The task is to find, among 11 crystals that contain sodium, one with a volume per atom of 19.8 Å³ ± 0.7 Å³. The candidates are calculated one after another with PBE in VASP.

Known mean atomic masses of the candidates:

```
candidate            mean atomic mass (u)
NaH (P-1)                           12.00
Na4Au (Im-3m)                       57.79
NaCl (NiAs type)                    29.22
NaGaF2 (P-3m1)                      32.68
Na2N (I4/mcm)                       20.00
Na2Al (R-3m)                        24.32
Na3N2 (P6/mmm)                      19.40
NaP3 (P-1)                          28.98
NaHf3NbBi3 (P6/mmm)                159.79
NaY2B2 (I4/mmm)                     44.48
Na7Bi (Fm-3m)                       46.24
```

The choice is guided by a trend seen in earlier results for crystals that contain sodium: where the mean atomic mass is higher, the volume per atom is mostly larger.

We start with NaHf3NbBi3, which gives 26.1 Å³.

A candidate with a lower mean atomic mass should bring the value down. The next one is Na4Au, whose mean atomic mass is 57.79 u, and it gives 33.7 Å³.

The result for Na4Au moved away from the target, contrary to the rule of thumb. The mean atomic mass is therefore not all that determines the result. The search continues. A candidate with a lower mean atomic mass should bring the value down. The next one is NaH, whose mean atomic mass is 12.00 u, and it gives 14.1 Å³.

Linear estimate from the last two results: the target should lie at a mean atomic mass near 25.32 u. The closest remaining candidate is Na2Al, with 24.32 u. Its result is 26.8 Å³.

A straight line through the last two results puts the target at a mean atomic mass of about 17.53 u. Of the remaining candidates, Na3N2 comes nearest (19.40 u) and gives 20.0 Å³.

This crystal is the one sought, and the search ends.